## Search over pressure for a target density in Ti3Bi4O12 (I4/mmm)

Goal: find the pressure at which the density of Ti3Bi4O12 (I4/mmm) reaches 8.69 g/cm³, within 0.02 g/cm³. We run PBEsol calculations in Quantum ESPRESSO. The only settings we can calculate are 0, 2.5, 5 and 7.5 GPa.

First run at 0 GPa: 8.27 g/cm³. We know that pressure raises the density. With the value too low, the next setting is 2.5 GPa, and it returns 8.42 g/cm³. The linear estimate from the last two runs points to 7.0 GPa. We run at 7.5 GPa, the closest setting we have, and get 8.69 g/cm³. This meets the target of 8.69 g/cm³, so no further runs are needed.